## Crystals with the cubic perovskite structure: identification of a crystal with a specified lattice parameter a

Calculations with PW91 in SIESTA were performed for one candidate at a time, to identify which of 11 crystals with the cubic perovskite structure has a lattice parameter a of 4.0347 Å within 0.0090 Å. Known values of the mean atomic mass for the candidates are as follows.

| candidate | mean atomic mass (u) |
|---|---|
| PbTiO3 | 60.6 |
| CsGeCl3 | 62.4 |
| PbZrO3 | 69.3 |
| BaTiO3 | 46.6 |
| MoPbO3 | 70.2 |
| SrMoO3 | 46.3 |
| KTaO3 | 53.6 |
| HfPbO3 | 86.7 |
| LaScO3 | 46.4 |
| SnPbO3 | 74.8 |
| SrTiO3 | 36.7 |

The choice of candidates relied on earlier results for crystals with the cubic perovskite structure, in which the lattice parameter a is mostly larger where the mean atomic mass is higher. The first candidate is HfPbO3, with a lattice parameter a of 4.1555 Å. Too high. Moving to a lower mean atomic mass, the next candidate is SnPbO3 (74.8 u), which yields 4.1531 Å. Since the value exceeds the target, MoPbO3 was taken next because of its lower mean atomic mass of 70.2 u. The result is 4.0295 Å. The result matches the target of 4.0347 Å within the tolerance, so this is the crystal sought.